Which of 8 crystals that contain antimony has a maximum zone-centre phonon frequency without LO shift of 312.2 cm⁻¹, within 7.0 cm⁻¹? To answer this, LDA calculations are run in CP2K 2026.2 on one candidate after another. Each candidate's mean atomic mass is known from the outset and is listed below.

| candidate | structure | mean atomic mass (u) |
|---|---|---|
| Ga3SbPN | P3m1 | 62.65 |
| Si3Sb4 | P6_3/m | 81.61 |
| AlGa7Sb8 | Pmm2 | 93.07 |
| AlGa2InSb4 | Pm | 96.04 |
| In2SbAs | P3m1 | 106.58 |
| SbAsSe3 | R3m | 86.72 |
| GaAlSb2 | P-4m2 | 85.06 |
| AlGa2SbP2 | Imm2 | 58.36 |

For crystals that contain antimony, it is known from earlier results that the mean atomic mass and the maximum zone-centre phonon frequency without LO shift mostly move in opposite directions: those with a higher mean atomic mass tend to have a lower maximum zone-centre phonon frequency without LO shift. This served as a guide in choosing. For Ga3SbPN, the first candidate, the maximum zone-centre phonon frequency without LO shift is 576.1 cm⁻¹. As this is above the target, the next candidate is AlGa2InSb4, whose mean atomic mass of 96.04 u is higher. Its calculation yields 316.1 cm⁻¹. This crystal therefore meets the target of 312.2 cm⁻¹, and no further candidates need to be examined.